The task is to find, among 12 crystals that contain aluminium, a crystal whose minimum direct gap is 1.809 eV to within 0.040 eV. Each candidate is calculated separately using the unnamed plane-wave code with r2SCAN+D3(BJ)-ATM. Before these calculations, the structures had been relaxed with r2SCAN.

The mean atomic mass of each candidate is already known and is listed below.

```
candidate    structure  mean atomic mass (u)
NbAlO4            C2/m                  30.6
AlGaIn2P4           Cm                  56.3
AlInBP3             Cm                  40.9
Al3Ga4Sb7          R3m                  86.6
Al3In3Sb5As       Pmm2                  92.4
AlGa2AsP2         P3m1                  50.5
Al2In3As5          R3m                  77.3
Al2Ga2As3P       P-4m2                  56.1
AlInBAs3            Cm                  62.9
Al2In3P5           R3m                  55.3
Al2In3Sb5          R3m                 100.7
AlInCu2O4        P-3m1                  41.6
```

Among crystals that contain aluminium, earlier results show that a higher mean atomic mass mostly goes with a smaller minimum direct gap. I let this guide which candidate to try. First I calculated Al2In3Sb5, and the minimum direct gap is 0.591 eV. The value is too low. So the next pick is Al2In3As5, whose mean atomic mass is lower, at 77.3 u. It gives 0.720 eV. Since the result is too low, I moved to Al2In3P5, whose mean atomic mass is lower at 55.3 u. The result is 1.683 eV. From a linear estimate over the last two runs, the mean atomic mass should be about 52.4 u. The closest remaining candidate is AlGa2AsP2 at 50.5 u, which gives 1.806 eV. This is the crystal I was looking for, so the search ends after four runs.